Share of W replaced by Re needed to reach a target density of states near the Fermi level in W3MoTe8 (Pm)

For W3MoTe8 (Pm), the question is which share of W replaced by Re gives a density of states near the Fermi level of 0.471 states/eV per atom, within 0.008 states/eV per atom. Calculations with PBE+D3(BJ), run in VASP 6.6.1, are used to answer it. The runs were limited to 0, 33.3, 66.7 and 100 %, and any answer has to be chosen from among these settings.

The search starts at 66.7 %, and the value there is 0.406 states/eV per atom.

That lies too low. To learn which way the value moves, a second run is made at 0 %. It gives 0.312 states/eV per atom.

Since the last step led away from the target, we try the other side, at 100 %, where the value is 0.466 states/eV per atom.

This is within the tolerance, so the search ends here.